# Strain along [001] under uniaxial stress required for a given uniaxial stress of SiBr4 (P2_1/c)

Problem: find the strain along [001] under uniaxial stress at which the uniaxial stress of SiBr4 (P2_1/c) reaches −0.098 GPa within 0.020 GPa. The uniaxial stress is calculated with r2SCAN+D3(BJ) in VASP 6.6.1. Calculations are available only at the following settings: -1.5, -0.75, +0.75 and +1.5 %.

Run 1: at −1.5 %, result −0.172 GPa. It is known that more stretching needs more tensile stress. With the present value too low, the next run uses +0.75 % and gives 0.075 GPa. The linear estimate based on the last two runs is −0.83 %. At −0.75 %, the nearest setting available, the result is −0.086 GPa. The result lies within the tolerance, so the search ends here.